The task is to find, among 16 films that contain chlorine, a crystal with an ionisation energy of 5.197 eV, give or take 0.080 eV. Calculations with PBEsol, carried out in VASP, are made for one candidate after another. The band gap of every candidate is already known from earlier calculations, as the following table shows.

| candidate | crystal structure | film | band gap (eV) |
|---|---|---|---|
| LiCuCl2(110) | – | 7 Å, Cu at the surface | 1.47 |
| Cs2AgAuCl4(001) | – | 11 Å, Au at the surface | 1.53 |
| Al2Ga2SbP2Cl3(100) | – | 10 Å, Sb at the surface | 1.31 |
| CuCl(110) | – | 9 Å, Cl at the surface | 1.13 |
| Sr2Ca2H7Cl(010) | – | 14 Å, Cl at the surface | 2.95 |
| Li4NCl(11-20) | R-3m | 5.4 Å | 1.41 |
| Cu2BrCl(010) | Pmc2_1 | 6.6 Å | 1.35 |
| Al2Ga2P3Cl3(100) | C2 | 5.1 Å | 1.24 |
| Li4BrCl3(010) | C2/m | 7.3 Å | 4.86 |
| K3Na2Cl5(100) | Immm | 6.2 Å | 4.00 |
| PbCl2(110) | fluorite | 7.3 Å | 3.02 |
| LaCl3(0001) | P6_3/m | 6.5 Å | 3.71 |
| GeSnPCl(11-20) | R3m | 7.8 Å | 0.43 |
| Mg3H2Br2Cl2(100) | – | 7 Å, Br at the surface | 4.17 |
| Cs5Br4Cl(100) | I4/m | 16.9 Å | 4.07 |
| Cs2NaAgCl4(001) | – | 11 Å, Na at the surface | 3.19 |

Earlier results for films that contain chlorine show that those with a larger band gap mostly have a higher ionisation energy as well. This trend guides the choice of which candidate to try next.

We start with Li4NCl(11-20), for which the calculation gives 3.023 eV. Being below the target, the result points toward a larger band gap, so we calculate Mg3H2Br2Cl2(100) (4.17 eV) and find 7.223 eV. A linear estimate from the last two results places the target at a band gap of roughly 2.84 eV. Among those left, Sr2Ca2H7Cl(010), with 2.95 eV, is nearest, and its result is 5.427 eV. Since the value lies above the target, we turn to a crystal with a smaller band gap, namely Cs2AgAuCl4(001) with 1.53 eV, and obtain 5.234 eV. With that, the search is over, since this crystal matches the target within the tolerance after four runs.